Strain normal to the plane of Cs2LiInCl6 (P4/mmm) versus biaxial strain in the (001) plane: search for a target value

For Cs2LiInCl6 (P4/mmm), the biaxial strain in the (001) plane giving a strain normal to the plane of 0.652 % (within 0.100 %) is determined by PBEsol calculations in GPAW 26.7.0. Runs can be made at -1.6, -0.8, +0.8 and +1.6 % and at no other settings.

Starting at −1.6 %, the result is 1.540 %. The current value is too high, and a crystal that is stretched in a plane usually gets thinner across it. The search therefore moves to +0.8 %, which yields −0.718 %. By linear estimate from the last two runs, the target lies at about −0.66 %. The run at −0.8 %, the nearest setting available, gives 0.719 %. This satisfies the target within tolerance, and the search ends.

The runs, listed in the order in which they were made:

| strain (%) | normal strain (%) |
|---|---|
| −1.6 | 1.540 |
| 0.8 | −0.718 |
| −0.8 | 0.719 |